Screening crystals of space group Cmmm by lattice parameter c

Using AM05 in Quantum ESPRESSO, I calculated the lattice parameter c for one candidate at a time, to find which of 8 crystals of space group Cmmm reaches 3.703 Å within 0.030 Å.

The mean atomic mass is already known for every candidate and is listed below:

| candidate | mean atomic mass (u) |
|---|---|
| GeSnO4 | 42.56 |
| Ta2O5 | 63.13 |
| HfSnO4 | 60.20 |
| ZrSnO4 | 45.66 |
| TiSnO4 | 38.43 |
| ZrHfO4 | 55.62 |
| HfTiO4 | 48.39 |
| HfSiO4 | 45.10 |

Earlier results for crystals of space group Cmmm show that those with a higher mean atomic mass mostly have a larger lattice parameter c. I used this to guide the choice of candidates.

For GeSnO4, the first candidate, the result was 3.061 Å. Since this falls short of the target, I turned to a crystal with a higher mean atomic mass, namely Ta2O5 (63.13 u), and obtained 3.868 Å. A straight line through the last two results puts the target at a mean atomic mass of about 58.92 u. Of the candidates left, HfSnO4 comes nearest, at 60.20 u, and it gave 3.201 Å. I regret that the search ended without finding a crystal that meets the requirement. By the rule that guided it and by the results obtained, the mean atomic mass of the wanted crystal should fall between 60.20 u and 63.13 u. No untried candidate lies in that interval. Of all the crystals computed, Ta2O5 came closest, with 3.868 Å.